Search for a specified effective electron mass in crystals that contain yttrium

The aim is to find, among 12 crystals that contain yttrium, one whose effective electron mass equals 1.5 mₑ within 0.1 mₑ. Candidates are calculated one at a time with PBEsol, using VASP.

Earlier calculations give the minimum direct gap for every candidate, as listed in the following table.

| candidate | structure | minimum direct gap (eV) |
|---|---|---|
| YScAlN3 | Cm | 0.60 |
| Y2ScAlO6 | R-3 | 4.37 |
| Y2ScAlO6 | P-6m2 | 3.10 |
| YAl2Ga5O12 | R3 | 3.25 |
| LaYSc2O6 | P3m1 | 3.38 |
| Cs2Y2S3O | Pm | 1.87 |
| Y2ScInN4 | R-3m | 1.42 |
| YAlO3 | Pnma | 5.68 |
| LiYO2 | P6_3/mmc | 3.35 |
| YAlS3 | R-3c | 1.33 |
| CaY2Se4 | spinel | 2.04 |
| YAl2Ga4InN8 | Pm | 1.46 |

For crystals that contain yttrium, earlier results indicate that the effective electron mass is mostly larger where the minimum direct gap is larger. This trend guides the search. The calculation begins with YAl2Ga4InN8 and yields 0.2 mₑ. To raise the result, we select YAlO3, with a larger minimum direct gap of 5.68 eV. Its value is 1.5 mₑ. This matches the target of 1.5 mₑ, so the search ends with this crystal.